## Finding the biaxial strain in the (0001) plane that gives Ga2TeSe (P-3m1) the minimum direct gap we want

I searched for the biaxial strain in the (0001) plane at which the minimum direct gap of Ga2TeSe (P-3m1) is 0.21 eV, give or take 0.03 eV, using PBE+D3 in VASP. These calculations start from structures that had already been relaxed with PBE+D3(BJ). Runs are possible at -2, -1, 0 and +1 % and at no setting in between.

The first run, at −1 %, gave 0.56 eV. Since the value was too high and a single run gives no direction, I tried +1 % next and got 0.21 eV. That was close enough, so the search ended after two runs.